A crystal with a density of 0.9 g/cm³, to within 0.2 g/cm³, is to be found among 12 crystals of space group I4/mmm that contain carbon. Each candidate is calculated in turn with PBE in VASP 6.6.1.

The mean atomic mass of each candidate is already known and is listed below.

```
candidate  mean atomic mass (u)
Ti4C3                      32.5
Ti2CCl2                    35.7
NbC2                       39.0
HfC4                       45.3
YbC2                       65.7
ZrTi2C3                    37.2
SbC2                       48.6
NaEuC4                     37.2
Li2B2C                      9.5
Al2C                       22.0
Zr4Al2C                    61.6
Li4C                        8.0
```

The choice was guided by earlier results for crystals of space group I4/mmm that contain carbon, in which the density is mostly higher where the mean atomic mass is higher.

First, Ti2CCl2 is calculated, giving a density of 3.6 g/cm³. Since the value is too high, a candidate with a lower mean atomic mass is chosen. Li2B2C (9.5 u) gives 1.9 g/cm³. The last value lies above the target. Moving to a lower mean atomic mass, Li4C (8.0 u) is calculated, and 1.0 g/cm³ is obtained. The target of 0.9 g/cm³ is matched within the tolerance by this crystal, and the search was closed after three runs.